Here we search for the biaxial strain in its plane that gives In2SeS (single layer) a minimum optical phonon frequency of 38.9 cm⁻¹, within 0.2 cm⁻¹, using PET-OMat-S in UPET. Keep in mind that runs can be done at -1.2, 0, +1.2 and +2.4 % and nowhere in between.

Start with 0 %: the result is 33.0 cm⁻¹. That is too low, and one run does not show which way to go, so we try +2.4 %. It gives 39.4 cm⁻¹. The results at 0 % and +2.4 % bracket the target. A run at +1.2 %, between the two, gives 38.8 cm⁻¹. This meets the target within the tolerance, and the search ends. For exactly 38.9 cm⁻¹, interpolation between the runs gives about +1.40 %.